Screening crystals that contain phosphorus by Debye temperature: a guide for beginners

This search asks which of 11 crystals that contain phosphorus reaches a Debye temperature of 213 K, with a tolerance of 20 K. The calculations use PET-OMAD-S in UPET 0.3.1 and treat the candidates one by one.

Earlier calculations have already provided the volume per atom for every candidate, as shown in the table below.

```
candidate,volume per atom (Å³)
Nb2SbPS2 (Cm),18.6
Ga4SbAs2P (Pmm2),23.3
AlGaAsP (Pm),21.5
Ga3BiSbP (P3m1),26.5
Si2BP (I-42d),15.0
Al5GaPN5 (P3m1),11.8
Ga3In5Sb5P3 (Pm),28.6
Al5InP6 (P31m),21.2
La4P3S (Pm-3m),26.4
InBP2 (P3m1),17.6
B2PN (Pmn2_1),8.5
```

A helpful pattern comes from earlier results for crystals that contain phosphorus: when the volume per atom is larger, the Debye temperature is mostly lower. We use this to decide where to look.

Our first choice is Ga4SbAs2P. Its Debye temperature turns out to be 304 K.

The result is too high. Following our rule, we turn to La4P3S, which has a larger volume per atom of 26.4 Å³, and obtain 241 K.

Estimate by straight line: volume per atom ≈ 27.8 Å³. Next Ga3In5Sb5P3 (28.6 Å³): 223 K.

With this result we have found the crystal we were after, and no further calculations are needed. In total, the search for 213 K took three runs.